Which crystal, of 14 crystals that contain platinum, reaches a maximum atomic spin moment of 4.35 μB, within 0.20 μB? Candidates are calculated singly with PBE+U in VASP.

Earlier calculations give the volume per atom of each candidate:

| candidate | structure | volume per atom (Å³) |
|---|---|---|
| CaMn3Pt4O12 | Immm | 11.6 |
| Ba2VPtO6 | Fm-3m | 13.2 |
| Gd3InAu2Pt | Pnma | 23.9 |
| EuPt2Se3 | P4_12_12 | 26.8 |
| Eu3Pt7B2 | R-3m | 17.6 |
| Gd6Pt13Ge4 | Im-3m | 19.3 |
| LiCoPtF6 | Cc | 11.9 |
| Eu2In16NiPt6 | Cmmm | 22.7 |
| CrPtO3 | R-3 | 11.3 |
| GdPt2Sn2 | P4/nmm | 22.5 |
| EuPt2Ge | Pnma | 19.9 |
| Eu5Ga3Pt2 | Cmcm | 28.5 |
| FePtBO4 | Pnma | 13.4 |
| Gd2Pt2O7 | Fd-3m | 12.7 |

For crystals that contain platinum, earlier results link a larger volume per atom to a larger maximum atomic spin moment in most cases, which helps pick the next candidate.

First: Eu2In16NiPt6. Result: 6.73 μB. The last result is too high. A smaller volume per atom points to Eu3Pt7B2 (17.6 Å³), which gives 6.74 μB. The result of Eu3Pt7B2 is further from the target, not closer. So more than the volume per atom is at work. The search goes on. Since the value is too high, CrPtO3 is tried next for its smaller volume per atom of 11.3 Å³. It gives 3.10 μB. The last two results, joined by a straight line, reach the target at a volume per atom of about 13.5 Å³. Of those left, FePtBO4 (13.4 Å³) is closest. It gives 4.27 μB. A match. Search finished after four runs.